# Adjusting strain along [0001] under uniaxial stress to reach a given Young's modulus in SrGaSnH (P3m1)

Task: find the strain along [0001] under uniaxial stress at which the Young's modulus of SrGaSnH (P3m1) reaches 77.64 GPa, within 0.40 GPa. Calculations with PBEsol in Quantum ESPRESSO 7.5 answer this. The available settings are limited to 0, +1.5, +3 and +4.5 %. No other values can be run.

The search begins at 0 %, with a result of 80.58 GPa.

The first run already used a setting at the end of the range, and its value came out too high. That leaves only the settings on one side of it, so the next run uses +1.5 %. It gives 77.77 GPa. That meets the target within the tolerance. The search stops here after two runs.